Which of 12 crystals that contain indium has a formation energy of -0.713 eV/atom, within 0.100 eV/atom? Calculations with MACE-MPA-0 in MACE answer this, one candidate at a time. As a starting point, the following table lists the volume per atom for each candidate, as known from earlier calculations.

```
candidate	volume per atom (Å³)
In3AsPN (P3m1)	23.62
GaInP2 (R-3m)	18.83
YScIn2O6 (R3)	13.36
In5BP3N3 (Cm)	18.36
In7Sb4P3 (Imm2)	31.73
GaIn2Sb2As (P3m1)	31.92
LiInO2 (P-6m2)	12.85
LaIn2SbO6 (R32)	14.21
LuScIn2O6 (P-3m1)	13.67
Al2In4B2Sb3As5 (Amm2)	25.79
InAgSeO (I2_12_12_1)	21.61
ScInSiSnO7 (P1)	13.48
```

The candidates are chosen with a rule drawn from earlier results for crystals that contain indium, in which those with a larger volume per atom have mostly shown a higher formation energy. For the first candidate, LaIn2SbO6, the formation energy is found to be -1.978 eV/atom. This is too low, so a crystal with a larger volume per atom comes next: InAgSeO, whose volume per atom is 21.61 Å³. It gives -0.658 eV/atom. That agrees with -0.713 eV/atom within the tolerance, so this crystal is the one we were looking for.